## Which pressure gives Cs3LuBr3Cl3 (R3m) the density we want?

At which pressure does the density of Cs3LuBr3Cl3 (R3m) reach 3.83 g/cm³, within 0.02 g/cm³? We answer this with PET-OMAD-S calculations in UPET. The settings you can choose from are 0, 0.5, 1 and 1.5 GPa, and nothing in between can be run.

Starting at 0 GPa, we obtain 3.66 g/cm³. So far the value is too low. Since pressure raises the density, the next run uses 1 GPa, which gives 3.98 g/cm³. The linear estimate from the last two runs is about 0.53 GPa. Of the available settings, 0.5 GPa is nearest. It gives 3.82 g/cm³. The result is within the tolerance, and the search is finished after three runs.